**Finding the biaxial strain in the (001) plane that gives TiO2 (P4_2/mnm) a target density**

The question is at which biaxial strain in the (001) plane the density of TiO2 (P4_2/mnm) reaches 4.34 g/cm³, within 0.01 g/cm³. This is answered by calculations with PBEsol in GPAW. Apart from -1.5, -0.75, 0, +0.75 and +1.5 %, no settings are accessible to the runs.

The first run, at +0.75 %, gives 4.21 g/cm³. The value so far is too low. Since stretching a crystal usually lowers its density, the next run uses −0.75 %, which gives 4.30 g/cm³. From a straight line through the two most recent results, the target should be met near −1.42 %. The run was made at −1.5 %, the nearest possible setting, giving 4.34 g/cm³. With this, the tolerance is satisfied and the search was stopped.